The task is to find, among 13 crystals that contain indium, one whose volume per atom is 15.5 Å³, within 0.9 Å³. Candidates are calculated one after another with MACE-MPA-0 in MACE 0.3.16. Here are the candidates with their known mean atomic masses:

| candidate | structure | mean atomic mass (u) |
|---|---|---|
| InAu4P | F-43m | 156 |
| YInO3 | R3c | 50 |
| InCuTe2 | R3m | 108 |
| Y4Sc2AlInN8 | Pm | 44 |
| In3Cu5O4 | Cm | 61 |
| AlIn3N4 | Pm-3m | 53 |
| GaInTe3 | Cc | 113 |
| InCu4Ag | P-6m2 | 79 |
| Al4Ga3InN8 | Cm | 34 |
| Al2In3SbAs4 | R3m | 82 |
| In4Sb3P | Pmm2 | 107 |
| Ba3In2S3O3 | Imm2 | 71 |
| In2Si2O7 | C2/m | 36 |

Among crystals that contain indium, a higher mean atomic mass has mostly gone with a larger volume per atom in earlier results, and this guides which candidate we try.

We start with GaInTe3. Its volume per atom comes out as 34.5 Å³. That result is too high, so a crystal with a lower mean atomic mass comes next: Al4Ga3InN8, whose mean atomic mass is 34 u. It gives 11.7 Å³. That's too low, so next is a crystal with a higher mean atomic mass: YInO3, at 50 u. It gives 14.1 Å³. The linear estimate from the last two results points to a mean atomic mass near 59 u. The nearest remaining crystal is In3Cu5O4 (61 u), which gives 16.4 Å³. The value is within the tolerance, so the search ends with this crystal after four runs.